# Finding the biaxial strain in the (001) plane that gives GaCuSeS (Cc) a chosen band gap

Our task is to find the biaxial strain in the (001) plane that brings the band gap of GaCuSeS (Cc) to 0.39 eV, within 0.01 eV. Each trial is a calculation with PBE+D3, run in GPAW 26.7.0. A different method, PBE, was used to relax the structures first. The available settings are limited to -0.75, 0, +0.75 and +1.5 %. Other settings cannot be computed.

The first run, at 0 %, gives 0.36 eV.

Too low. Since one run gives no direction, the next run is at −0.75 %, and it yields 0.39 eV. That is close enough to 0.39 eV, and we can stop here.